The task was to find the biaxial strain in the (001) plane that brought the in-plane stress of Si2GeSnO8 (P1) to 1.48 GPa, within 0.20 GPa. Calculations were done with PBE in VASP 6.6.1. Runs were possible only at -3, -1.5, +1.5 and +3 %.

The search began at -3 %, with a result of -1.84 GPa. The value was too low. Since more stretching needs more tensile stress, the next run used +1.5 %, which gave 1.37 GPa. That result lay close enough to the target of 1.48 GPa, so no further runs were made.